We search for the biaxial strain in the (110) plane that gives Sr2SnO4 (I4/mmm) a minimum direct gap of 4.87 eV within 0.02 eV. The minimum direct gap is calculated with HSE06@PBE in GPAW. The geometries used here come from an earlier relaxation with r2SCAN. Only the settings -1.6, -0.8, 0, +0.8 and +1.6 % are available for calculation.

A first calculation at +0.8 % gives 4.75 eV.

Too low a value results. A second run at -0.8 % is made to find the direction and gives 4.96 eV.

A linear estimate gives about -0.11 %. The nearest setting that can be used is 0 %. It gives 4.86 eV.

The deviation from 4.87 eV is within the tolerance. In total, the search took three runs.